Target: a lattice parameter a of 13.9869 Å for Ga3InSb2AsP (Cm), tolerance 0.0030 Å. Variable: share of Ga replaced by Al. Calculations: PBEsol in VASP. Only the settings 0, 33.3, 66.7 and 100 % can be run.

The first run, at 33.3 %, gives 13.9396 Å. Since the result falls short of the target and a single point gives no direction, a probe at 100 % follows. It returns 13.9983 Å. With the target between the results at 33.3 % and 100 %, the intermediate setting 66.7 % is run next and gives 13.9873 Å. The result meets the target of 13.9869 Å within tolerance. The search ends after three runs.